At which biaxial strain in its plane does the minimum direct gap of Bi2Te2Se (single layer) reach 1.721 eV, within 0.008 eV? This is determined by calculations with HSE06@PBE in GPAW. The crystal structures had been relaxed with PBE before these calculations. No settings other than 0, +1, +2 and +3 % were considered in the calculations.

At 0 %, the first run yields 1.785 eV. A value that was too high was obtained in the first run, which used one of the two extreme settings. The remaining candidates all lay on one side, and +1 % was taken next. The result was 1.746 eV. A linear estimate through the last two results gives about +1.6 %. The closest available setting, +2 %, is used next and yields 1.706 eV. Between the neighbouring settings +1 % and +2 % the result passes through the target 1.721 eV, but neither setting gives a value within the tolerance. A straight line through the two results meets the target at about +1.6 %. The closer setting is +2 %, with 1.706 eV.